Goal: find the pressure at which the minimum optical phonon frequency of SiGeSn2 (P-4m2) reaches 56.6 cm⁻¹, within 0.7 cm⁻¹. Calculated with PBEsol in VASP 6.6.1. Settings are limited to 0, 1.5, 3, 4.5 and 6 GPa. Other values cannot be run.

At 0 GPa the value is 58.0 cm⁻¹. Too high at the first run, which sat at the edge of the settings. So we can only go one way. The next run uses 1.5 GPa. Result: 54.6 cm⁻¹. There is no setting that works. 0 GPa gives a result on one side of 56.6 cm⁻¹, 1.5 GPa on the other. Both are outside the tolerance. We keep 0 GPa, with 58.0 cm⁻¹, as the closest. Between the two, a straight line reaches the target at about 0.6 GPa.